The aim was a mean nearest-neighbour distance of 2.443 Å for PbBiClO2 (Cmcm), to within 0.001 Å, by adjusting the biaxial strain in the (100) plane. The calculations used PBEsol in VASP 6.6.1. Calculations can only be run at the following settings: -3, -2, -1 and 0 %.

At 0 %, the calculation gives 2.473 Å.

Because stretching a crystal usually moves its atoms apart, and the current value is too high, the appropriate next step is -2 %. The run there gives 2.453 Å.

A straight line through the last two runs reaches the target at about -3.0 %. The nearest available setting is -3 %, which gave 2.443 Å.

With the result inside the tolerance, the search stops at this point.